The aim is to find which of 10 crystals of space group R3m has a Young's modulus of 39.1 GPa, within 7.0 GPa. The Young's modulus is calculated for one candidate at a time with SevenNet-0 in SevenNet 0.13.0. Values of volume per atom from earlier calculations are available for all candidates and are given below.

| candidate | volume per atom (Å³) |
|---|---|
| Al5SbP2N2 | 17.369 |
| Ge2SnN4 | 11.455 |
| Al2In2BiAs3 | 28.353 |
| Al3GaCd4As4S4 | 24.471 |
| ZnBe2Cd2Te5 | 29.066 |
| AlGaIn3P5 | 24.115 |
| HfVMoC2 | 12.326 |
| Mg4Zn4Se3S5 | 22.967 |
| GaInAsN | 19.715 |
| Zn3CdSeS3 | 22.463 |

Earlier results for crystals of space group R3m show that a larger volume per atom mostly goes with a lower Young's modulus. This tendency guided the choice of candidates.

The first candidate is HfVMoC2, with a calculated Young's modulus of 202.0 GPa. The result lies above the target, so Al2In2BiAs3, whose volume per atom is larger at 28.353 Å³, is calculated next. It yields 42.4 GPa. As the result lies within the tolerance, the search ended with this crystal.